### Finding the pressure that gives TiC (rock salt) a chosen density

The aim is to find the pressure that gives TiC (rock salt) a density of 4.938 g/cm³, to within 0.008 g/cm³. Runs with MACE-MPA-0 in MACE settle the question. Runs are available only at the following settings: 0, 3, 6 and 9 GPa.

The search starts at 0 GPa, which gives 4.891 g/cm³.

At this point the value is too low. We know that pressure raises the density. Following that, the next choice is 3 GPa, and the result is 4.943 g/cm³.

This is close enough to 4.938 g/cm³, so no further runs are needed.